The search looked for a substitution energy of 6.29 eV, within 0.30 eV, among 11 point defects in crystals that contain nitrogen. Each candidate was calculated in turn in the unnamed plane-wave code at the HSE06 level. Earlier calculations had given the change in volume per atom for each candidate, listed in the table below.

```
candidate  crystal structure                      defect  change in volume (%)
CuPN2                  I-42d  Te-doped, cell of 32 atoms                   6.1
Ti2InN              P6_3/mmc  Se-doped, cell of 32 atoms                   4.9
Mg2InPN4              Pmn2_1  Hg-doped, cell of 64 atoms                   0.6
MgGa2SiN4              I-42m  In-doped, cell of 40 atoms                   1.6
CdCN2                   R-3m  Zn-doped, cell of 32 atoms                  −2.5
TaN                  WC type  Ti-doped, cell of 36 atoms                  −0.5
BN                  wurtzite  In-doped, cell of 72 atoms                   3.8
Sc3GeN2             P6_3/mmc   C-doped, cell of 36 atoms                   1.1
BaHfN2                P4/nmm  Ti-doped, cell of 32 atoms                  −1.4
MgGeN2                Pna2_1  Sn-doped, cell of 32 atoms                   2.2
ZnAlNO                Pca2_1   C-doped, cell of 32 atoms                   1.1
```

Among point defects in crystals that contain nitrogen, a larger change in volume per atom had mostly gone with a higher substitution energy in earlier results. The choice was guided by this.

1. For the first candidate, In-doped MgGa2SiN4, the result was 1.54 eV.
2. The result was too low, so a crystal with a larger change in volume per atom was taken next: Se-doped Ti2InN, whose change in volume per atom is 4.9 %. It gave 3.89 eV.
3. To raise the value, Te-doped CuPN2 was calculated next, its change in volume per atom being 6.1 % and thus larger. The result was 6.40 eV.

This was the crystal sought, and the search ended after three runs.